## Searching crystals that contain caesium for a target minimum direct gap

The question is which of 10 crystals that contain caesium has a minimum direct gap of 3.237 eV, within 0.200 eV. The minimum direct gap is calculated with HSE06@PBE in GPAW 26.7.0, one candidate at a time. The structures used here come from an earlier relaxation with PBE.

The table below gives the known mean atomic mass of every candidate.

\begin{tabular}{lrr}
\hline
candidate & structure & mean atomic mass (u) \\
\hline
Cs2Ba2I3Cl3 & Pmmm & 102.75 \\
CsInTeSe & Fmmm & 113.58 \\
Cs3BiSbCl9 & P3m1 & 74.89 \\
CsRbLi4Br6 & C2/m & 60.46 \\
CsLiSO & P3m1 & 46.98 \\
CsNaCl2 & R-3m & 56.70 \\
CsPbI2Cl & Pmmm & 125.87 \\
CsPH2O4 & P2\_1/m & 28.74 \\
Cs3Rb2Cl5 & P4/mmm & 74.69 \\
Cs4SnPbSe6 & Cm & 110.95 \\
\hline
\end{tabular}

Candidates are chosen with one trend in mind. In earlier results for crystals that contain caesium, those with a higher mean atomic mass mostly show a smaller minimum direct gap. The first candidate is CsNaCl2. Its minimum direct gap comes out as 5.849 eV. This is too high. So a crystal with a higher mean atomic mass is next: Cs2Ba2I3Cl3, with 102.75 u. It gives 4.694 eV. This lies above the target. Next is CsPbI2Cl, whose mean atomic mass is higher, at 125.87 u. Its result is 3.107 eV. The search is complete after three runs. This crystal meets the target.